### A survey of point defects in crystals that contain oxygen in search of a wanted change in volume per atom

Suppose we need a crystal with a change in volume per atom of -4.58 %, within 0.20 %, from a set of 13 point defects in crystals that contain oxygen. Calculations with PBEsol in VASP are done for one candidate after another. Earlier calculations provide the distance to the site's neighbours of each candidate, and we list these values here.

```
candidate   crystal structure                      defect  mean distance to neighbours (Å)
Al2Ga2SiO8                 Cm                     6.25% N                            1.864
MgCd3O4                  Amm2  Sb-doped, cell of 32 atoms                            2.115
MgZnSn4O10               Amm2                       10% N                            2.128
ZnCdSn2O6                  R3  Al-doped, cell of 40 atoms                            1.948
AlGaCu2O4               P-3m1  Mn-doped, cell of 32 atoms                            1.886
ZrTiNO                    R3m                      25% Nb                            2.215
CuO                  P4_2/mmc  As-doped, cell of 32 atoms                            2.246
Pb3O4                P4_2/mbc  Ga-doped, cell of 28 atoms                            2.034
KNaTaNbO6                Pmmm  Ti-doped, cell of 40 atoms                            1.975
IrO2                   rutile  Hf-doped, cell of 24 atoms                            2.036
Si2N2O                 Cmc2_1  Nb-doped, cell of 40 atoms                            1.954
CrO2                 P4_2/mnm  Sc-doped, cell of 24 atoms                            2.044
Li8SnO6                   R-3                    12.5% Pb                            2.345
```

For point defects in crystals that contain oxygen, a larger distance to the site's neighbours mostly goes with a larger change in volume per atom, as earlier results show. We use this to choose among the candidates.

Starting with MgZnSn4O10 with 10% N, we obtain 0.48 %. The result is too high. Following the rule of thumb, we pick Ga-doped Pb3O4, which has a smaller distance to the site's neighbours of 2.034 Å, and obtain -4.57 %. This is the crystal we wanted, and the search ended after two runs.